Solution: choosing among crystals that contain scandium by band gap

Here the candidates are 17 crystals that contain scandium, and the target is a band gap of 1.67 eV within 0.20 eV. We compute it with rSCAN in VASP for one crystal at a time.

The mean nearest-neighbour distance of every candidate is already known from previous calculations. The values are collected here:

| candidate | structure | mean nearest-neighbour distance (Å) |
|---|---|---|
| Ba2ScCu3O7 | Pmmm | 2.049 |
| ScAl2InN4 | P2/m | 2.109 |
| Sc3GaN4 | Pmmm | 2.197 |
| ScTaO4 | Cmmm | 1.998 |
| Ba2ScNbO6 | P4/mmm | 2.182 |
| Sc3Al2BN6 | P3m1 | 1.866 |
| ScAlGa2N4 | Pm | 1.930 |
| Sc2TeO2 | I4/mmm | 2.335 |
| Sc2AlGaO6 | R3 | 1.935 |
| ScNbPb2O6 | P4/mmm | 2.148 |
| ScAlN2 | P4/mmm | 2.152 |
| ScAlGa2N4 | Cmmm | 2.080 |
| ScN | rock salt | 2.252 |
| ScBN2 | P4/mmm | 2.100 |
| La2ScAlO6 | R-3 | 2.028 |
| ScGa2InN4 | P2/m | 2.159 |
| ScAlN2 | R-3m | 2.112 |

In earlier work on crystals that contain scandium, crystals with a larger mean nearest-neighbour distance mostly had a smaller band gap. We rely on this trend, within crystals that contain scandium, to pick the next candidate. We start with ScTaO4 and obtain 3.04 eV. That is too high, so the next candidate has a larger mean nearest-neighbour distance: ScAl2InN4, with 2.109 Å. It gives 2.25 eV. A linear estimate from the last two points suggests a mean nearest-neighbour distance near 2.190 Å. The closest remaining candidate is Sc3GaN4, at 2.197 Å, which gives 0.89 eV. Fitting a straight line to the last two results points to a mean nearest-neighbour distance of about 2.147 Å. The nearest candidate left is ScNbPb2O6 with 2.148 Å, and we find 1.73 eV. That makes it the crystal we set out to find.